The task is to find, among 12 films that contain oxygen, a crystal with an ionisation energy of 5.460 eV within 0.100 eV. We calculate one candidate after another with PBE, using Quantum ESPRESSO 7.5.

The following table shows the band gap of the candidates, which earlier calculations provide.

```
candidate        crystal structure                     film  band gap (eV)
TaNO(001)                   P2_1/c                    5.2 Å           1.88
La2TeO2(101)                I4/mmm                    7.9 Å           1.62
LiO(11-20)                P6_3/mmc                    6.3 Å           2.29
Li3Zn2SbO6(010)               C2/m                    4.6 Å           2.11
SiGeO4(110)                 C222_1                   15.2 Å           4.12
NbSi2BiO8(100)               I-4m2                   10.3 Å           1.81
Y2O3(0001)                    R-3c                    7.6 Å           2.58
MgSiO3(10-11)                  R-3                    7.9 Å           3.12
SrO(001)                         –  13 Å, Sr at the surface           2.40
LaTaSi2O8(100)               I-4m2                    6.9 Å           3.12
MgCu2O3(100)                  Pmmn                    8.1 Å           0.17
Ga2Ge2O7(001)                 C2/c                    4.6 Å           2.70
```

For films that contain oxygen, earlier results link a larger band gap to a higher ionisation energy in most cases, and this guides the choice. We begin the search with La2TeO2(101). Its ionisation energy comes out as 2.810 eV. The value falls short of the target. We therefore try MgSiO3(10-11), which has a larger band gap of 3.12 eV, and obtain 5.526 eV. This matches 5.460 eV within the tolerance, so the search ends here after two runs.